Finding the biaxial strain in the (001) plane that gives YTaO4 (P2/c) a chosen volume per atom

My aim was to find the biaxial strain in the (001) plane for which the volume per atom of YTaO4 (P2/c) comes to 12.364 Å³ with an accuracy of 0.020 Å³. I did this with MACE-MPA-0 in MACE. My calculations are limited to the settings -2.25, -1.5, -0.75 and 0 %.

At 0 %, where I began, the value came out as 12.730 Å³. Because stretching a crystal usually gives it more volume, and my value was too high, I tried -1.5 % next and obtained 12.482 Å³. A straight line through the last two runs reaches the target at about -2.21 %. The nearest setting I could use was -2.25 %, and it gave 12.362 Å³. That is close enough to the target of 12.364 Å³, and the search ended after three runs.